Using r2SCAN in VASP 6.6.1, we look through 12 films with (110) faces that contain oxygen one by one for a minimum direct gap of 4.67 eV, within 0.10 eV.

We already have the mean nearest-neighbour distances of all the candidates from earlier work:

| candidate | crystal structure | film | mean nearest-neighbour distance (Å) |
|---|---|---|---|
| SnO2(110) | rutile | 6.8 Å | 2.0088 |
| Ta2O5(110) | C2/c | 9.1 Å | 1.8881 |
| Zn2CdO3(110) | I4/mmm | 9.0 Å | 2.1206 |
| BaWO4(110) | I4_1/amd | 5.7 Å | 1.9270 |
| SiGeO4(110) | I4_1md | 8.6 Å | 1.7617 |
| Ba2YTaO6(110) | Fm-3m | 8.9 Å | 2.1489 |
| Cd2Sn3O8(110) | C2/m | 10.9 Å | 2.0582 |
| K2O(110) | antifluorite | 11.2 Å | 2.6881 |
| SiO2(110) | rutile | 14.8 Å | 1.7360 |
| Ge2N2O(110) | Cmc2_1 | 9.8 Å | 1.7725 |
| HfSnO4(110) | I4_1md | 4.8 Å | 1.9706 |
| NaNO2(110) | Imm2 | 14.8 Å | 1.5500 |

The choice is guided by earlier results for films with (110) faces that contain oxygen, in which candidates with a larger mean nearest-neighbour distance mostly have a smaller minimum direct gap.

We start with K2O(110), which gives 1.50 eV. Too low, then, so we look for a smaller mean nearest-neighbour distance and pick HfSnO4(110) (1.9706 Å). The result is 2.95 eV. The value falls short of the target, which points to a smaller mean nearest-neighbour distance. The next candidate is SiO2(110), with 1.7360 Å, giving 4.71 eV. This is the crystal we were looking for, so the search ends here.